To find the share of C replaced by N that brings the bulk modulus of TiC (rock salt) to 278.9 GPa (within 2.0 GPa), I ran a series of PBEsol calculations with Quantum ESPRESSO. Only the following settings are available for the runs: 0, 25, 50, 75 and 100 %.

The first run, at 75 %, gives 294.6 GPa. Too high, but a single run doesn't show the trend. A second run at 50 % gives 286.5 GPa. A linear estimate from the last two runs says about 27 %. So the next run is at 25 %, the nearest available, giving 278.5 GPa. That meets the target within the tolerance, and the search ends here.